Finding the biaxial strain in the (110) plane that gives BaSrTi2O6 (P4mm) the density we want

Here is how I looked for the biaxial strain in the (110) plane that brings the density of BaSrTi2O6 (P4mm) to 5.81 g/cm³, within 0.02 g/cm³. All runs used PBEsol in Quantum ESPRESSO. Only -2, -1, 0, +1 and +2 % are available as settings for these runs.

I started at +2 %, which gave 5.48 g/cm³. With the current value too low, and given that stretching a crystal usually lowers its density, the sensible next step was 0 %. It produced 5.64 g/cm³. A straight line through the last two runs reaches the target at about -2.1 %. The nearest setting available is -2 %, which gave 5.80 g/cm³. With that, the target of 5.81 g/cm³ is met within the tolerance, and the search is done.